# The pressure at which PtMoS4 (P2/m) reaches the density I was after

At which pressure does the density of PtMoS4 (P2/m) come to 6.25 g/cm³, within 0.01 g/cm³? I tried to answer this with rev-vdW-DF2 calculations in VASP 6.6.1. Only the following settings could be computed: 0, 0.5, 1 and 2 GPa.

My first run, at 1 GPa, gives 6.40 g/cm³.

So far the value was too high. It is well established that pressure raises the density, so the next setting to try was 0.5 GPa, and it gave 6.33 g/cm³.

A straight line through the last two runs reaches the target at about -0.07 GPa. The nearest setting available is 0 GPa, and it gives 6.25 g/cm³.

That result lies within the tolerance, so three runs were all it took.